The aim is a crystal with a minimum direct gap of 0.533 eV, within 0.030 eV, chosen from 10 crystals that contain tin. Candidates are calculated one by one with vdW-DF-cx in SIESTA.

For each candidate the volume per atom is already available from earlier calculations. I list them here.

| candidate | volume per atom (Å³) |
|---|---|
| CsSnI3 (cubic perovskite) | 48.10 |
| BaSn3O4 (Cm) | 17.94 |
| SnSeS (P6_3mc) | 24.39 |
| CsSnCl3 (cubic perovskite) | 34.79 |
| CsSnBr3 (cubic perovskite) | 39.85 |
| Na2HfSnO4 (Cm) | 15.72 |
| MgSnO2 (P2_1/m) | 16.34 |
| SnBN2Cl (I-4m2) | 13.81 |
| MgSnN2 (I-42d) | 14.44 |
| Sc2SnTe4 (I-4m2) | 30.70 |

Earlier results tell me that, for crystals that contain tin, the minimum direct gap mostly goes down when the volume per atom goes up. This guides which candidate I try next. Starting with BaSn3O4, I get 0.834 eV. Too high, then. I move to SnSeS, whose volume per atom is larger at 24.39 Å³, and get 0.807 eV. The result is too high. The next candidate should have a larger volume per atom, so I take CsSnCl3, with 34.79 Å³, and obtain 0.874 eV. Contrary to what the rule of thumb suggests, CsSnCl3 is further from the target than before. The volume per atom alone does not settle the matter, so I go on. Since the value lies above the target, I choose a crystal with a larger volume per atom. This is CsSnBr3 (39.85 Å³), which gives 0.516 eV. This is close enough to the target of 0.533 eV, so I stop here with this crystal after four runs.